The question is which biaxial strain in the (0001) plane brings the mean nearest-neighbour distance of Ge5Sn3 (P3m1) to 2.5922 Å, within 0.0010 Å. Each run uses PET-OMat-S in UPET 0.3.1. Only the settings -1, -0.5, 0, +0.5 and +1 % are available for runs.

The search starts at −0.5 % and gets 2.5804 Å. So far the result is too low, and stretching a crystal usually moves its atoms apart. The search therefore moves to 0 %: 2.5852 Å.

The last two runs, joined by a straight line, point to about +0.73 %. +0.5 % is the closest available and gives 2.5900 Å. Not far enough yet. Continuing to +1 % gives 2.5950 Å. Between the neighbouring settings +0.5 % and +1 % the result passes 2.5922 Å, yet neither result is within tolerance. Closest: +0.5 %, with 2.5900 Å. Interpolating linearly gives about +0.72 %.